Biaxial strain in the (0001) plane as a route to a target minimum direct gap in SiC (R3m)

This search looks for the biaxial strain in the (0001) plane at which the minimum direct gap of SiC (R3m) equals 2.701 eV, to within 0.007 eV. All runs are done with PBEsol in VASP. A run can be set up at 0, +1.5, +3 and +4.5 %, but not at any other setting.

At 0 %, the first value is 2.833 eV. The result of the first run, taken at an end of the available settings, is too high. This leaves the settings on one side only. With +3 %, the calculation gives 2.773 eV. The direction was right, but the step was too short. Going further to +4.5 % gives 2.702 eV. This is within the tolerance, and the search ends after three runs.